We look for the biaxial strain in the (010) plane that gives SnSe (Cmcm) a mean nearest-neighbour distance of 2.750 Å, within 0.001 Å. Each run is a rev-vdW-DF2 calculation in CP2K 2026.2. Runs were possible at a fixed set of settings only. These were -0.8, 0, +0.8 and +1.6 %.

At 0 %, the calculation gives 2.763 Å.

That is too high. One run does not show which way to go, so we try +1.6 %. It gives 2.751 Å. This is close enough to the target of 2.750 Å. The search stops after two runs.